**Selection of a crystal with a specified maximum zone-centre phonon frequency without LO shift from crystals that contain hafnium**

The question addressed was which of 12 crystals that contain hafnium attains a maximum zone-centre phonon frequency without LO shift of 363.20 cm⁻¹, within 20.00 cm⁻¹. The maximum zone-centre phonon frequency without LO shift was calculated successively for single candidates, using MACE-MPA-0 with MACE.

From earlier calculations, the following values of mean nearest-neighbour distance are available for the candidates.

\begin{tabular}{lrr}
\hline
candidate & structure & mean nearest-neighbour distance (Å) \\
\hline
CaHf2PbO6 & I-42m & 2.18 \\
BaSrHf2O6 & Amm2 & 2.21 \\
HfMoS3 & P2\_1/m & 2.47 \\
HfSnO3 & R3m & 2.09 \\
MgHfSi2O7 & C2 & 1.72 \\
HfTa3Se8 & I-42m & 2.62 \\
HfTi2TaO8 & Imm2 & 1.99 \\
HfCr5CN5 & P3m1 & 2.06 \\
ZrHfTa2Si4 & Pmm2 & 2.63 \\
Sr3ZrHfRuO9 & P3m1 & 2.20 \\
SrHfTiPbO6 & F-43m & 2.17 \\
ZrHfNb2O8 & Cm & 2.06 \\
\hline
\end{tabular}

Since, for crystals that contain hafnium, a larger mean nearest-neighbour distance has mostly been accompanied by a lower maximum zone-centre phonon frequency without LO shift in earlier results, candidates are chosen with this in view.

The first candidate was Sr3ZrHfRuO9, for which a maximum zone-centre phonon frequency without LO shift of 792.42 cm⁻¹ was obtained. The value exceeds the target. Accordingly, ZrHfTa2Si4, whose mean nearest-neighbour distance is larger at 2.63 Å, was calculated next and yielded 372.76 cm⁻¹. The target of 363.20 cm⁻¹ is thus met within the tolerance, and the search is concluded after two runs.